# Finding the strain along [1-100] under uniaxial stress at which NbS (NiAs type) reaches a target volume per atom

At which strain along [1-100] under uniaxial stress does the volume per atom of NbS (NiAs type) reach 15.037 Å³, within 0.020 Å³? We answer this with HSE12 calculations in the unnamed code. We can only run the calculation at -3, -1.5, 0, +1.5 and +3 %. No other settings are available.

At +1.5 %, the first run gives 15.293 Å³. So far the result is too high. Because stretching a crystal usually gives it more volume, the next setting is 0 %. It gives 15.205 Å³.

We draw a straight line through the last two results. It meets the target near −2.9 %. We run at −3 %, the closest setting, and get 15.027 Å³. This meets the target. The search is over after three runs.